### Locating a crystal with a given formation energy among crystals of three elements

Among 11 crystals of three elements, we look for one with a formation energy of -1.73 eV/atom, within 0.10 eV/atom. Each candidate is calculated in turn, using PBE in Quantum ESPRESSO 7.5. The mean nearest-neighbour distance of each candidate is known from earlier calculations and is listed below.

```json
[
  {"candidate": "InNi2Sb", "structure": "Pmn2_1", "mean nearest-neighbour distance (Å)": 2.577},
  {"candidate": "Al5As4P", "structure": "R3m", "mean nearest-neighbour distance (Å)": 2.450},
  {"candidate": "HfTiO4", "structure": "P2_1/c", "mean nearest-neighbour distance (Å)": 1.986},
  {"candidate": "LiTlF4", "structure": "R-3m", "mean nearest-neighbour distance (Å)": 2.070},
  {"candidate": "SrPbO3", "structure": "Cmcm", "mean nearest-neighbour distance (Å)": 2.279},
  {"candidate": "IrRuGe2", "structure": "Pmc2_1", "mean nearest-neighbour distance (Å)": 2.500},
  {"candidate": "Ni4Si3Ge", "structure": "R3", "mean nearest-neighbour distance (Å)": 2.385},
  {"candidate": "LaAuO2", "structure": "P-6m2", "mean nearest-neighbour distance (Å)": 2.400},
  {"candidate": "KMnF3", "structure": "cubic perovskite", "mean nearest-neighbour distance (Å)": 2.300},
  {"candidate": "LuScSe3", "structure": "R-3c", "mean nearest-neighbour distance (Å)": 2.604},
  {"candidate": "MnNi2Pt", "structure": "Pmmm", "mean nearest-neighbour distance (Å)": 2.598}
]
```

In earlier results for crystals of three elements, candidates with a larger mean nearest-neighbour distance have mostly had a higher formation energy, which points the search in a useful direction.

Our first choice is InNi2Sb. Its formation energy is -0.13 eV/atom. That is too high, so next we take a crystal with a smaller mean nearest-neighbour distance: SrPbO3, whose mean nearest-neighbour distance is 2.279 Å. It gives -1.70 eV/atom. That matches -1.73 eV/atom within the tolerance, so this crystal is the one sought, found after two runs.